We search 9 crystals of three elements for a density of 5.23 g/cm³, with a tolerance of 0.10 g/cm³, calculating one candidate at a time with PBEsol+D3(BJ) in Quantum ESPRESSO 7.5. Each candidate is listed below together with its mean atomic mass, which is known in advance.

\begin{tabular}{lr}
\hline
candidate & mean atomic mass (u) \\
\hline
CuSi2P3 (Imm2) & 35.44 \\
AlBN2 (P3m1) & 16.45 \\
Al2AsP (P3m1) & 39.96 \\
Cd4Te3Se (Pmm2) & 113.93 \\
Zn4Se3S (P-43m) & 66.31 \\
ZnCdTe2 (P-4m2) & 108.25 \\
K3ClO (Pm-3m) & 33.75 \\
AuSi2P3 (Imm2) & 57.68 \\
InCuO2 (R-3m) & 52.59 \\
\hline
\end{tabular}

For crystals of three elements, previous calculations suggest that the mean atomic mass and the density tend to rise together. We choose the next candidate on that basis.

For CuSi2P3, the first candidate, the calculated density is 3.42 g/cm³. This is too low, so the next candidate should have a higher mean atomic mass: Zn4Se3S, with 66.31 u. It gives 5.29 g/cm³. Zn4Se3S meets the target with 5.29 g/cm³, after two runs.